Using UPET at the PET-OMat-S level, we search for the pressure at which CoSe (NiAs type) attains a maximum zone-centre phonon frequency without LO shift of 237.03 cm⁻¹, to within 1.00 cm⁻¹. The search is restricted to the discrete settings 0, 1.5, 3 and 6 GPa.

At 0 GPa, the first run returns 223.62 cm⁻¹.

Because the first run, performed at the limiting setting, fell short of the target, the search is confined to one side, and 1.5 GPa is evaluated next, yielding 230.41 cm⁻¹.

A straight line through the last two runs reaches the target at approximately 3.0 GPa. The nearest available setting, 3 GPa, gives 236.41 cm⁻¹.

The result agrees with 237.03 cm⁻¹ to within the tolerance, so the search ends here, after three runs in total.

The runs are tabulated below in the order in which they were made.

```
pressure (GPa)  max. phonon at Γ, no LO shift (cm⁻¹)
0                                             223.62
1.5                                           230.41
3                                             236.41
```